### Target density of AlGa3O6 (R3): scan over biaxial strain in the (0001) plane

At which biaxial strain in the (0001) plane does the density of AlGa3O6 (R3) come to 5.63 g/cm³, within 0.01 g/cm³? Runs with CHGNet 0.3.0 in the chgnet package were made to find out. No runs were possible between or beyond the listed settings, which were 0, +1, +2 and +3 %.

The first run, at +3 %, gave 5.50 g/cm³.

Because stretching a crystal usually lowers its density and the value so far was too low, the setting +2 % was tried next. It gave 5.56 g/cm³.

From the last two runs, a linear estimate pointed to about +0.8 %. At +1 %, the nearest setting available, the result was 5.63 g/cm³.

That met the target of 5.63 g/cm³ within the tolerance, so the search stopped.